Tuning the minimum direct gap of WMoO4 (P-6m2) by biaxial strain in the (0001) plane

For WMoO4 (P-6m2), we look for the biaxial strain in the (0001) plane that gives a minimum direct gap of 1.426 eV within 0.010 eV, using MS2 calculations in GPAW. The structures come from a prior relaxation with PBE+D3(BJ). The setup permits runs at -3, -2, -1 and 0 %. No intermediate or further settings enter the calculation.

Starting at 0 %, we find 1.358 eV. The first run uses the outermost setting and returns a value that is too low, so every remaining candidate lies on one side of it. The next run uses −1 % and gives 1.422 eV. That meets the tolerance, so no further run is needed.